The task is to find the biaxial strain in the (0001) plane that brings the minimum direct gap of Sc3AlInN5 (R3m) to 1.33 eV. A deviation of up to 0.01 eV is accepted. We use PBEsol in VASP 6.6.1. Only the settings 0, +1, +2 and +3 % are available for runs.

At 0 %, the first run yields 1.25 eV. The search started from an extreme setting. That run gave a value that was too low. All remaining settings therefore lie on one side. The next choice was +2 %, which gave 1.41 eV. A linear estimate from the last two runs points to about +1.0 %. We run the closest setting, +1 %, and get 1.33 eV. The value falls within the tolerance. The search took three runs in all.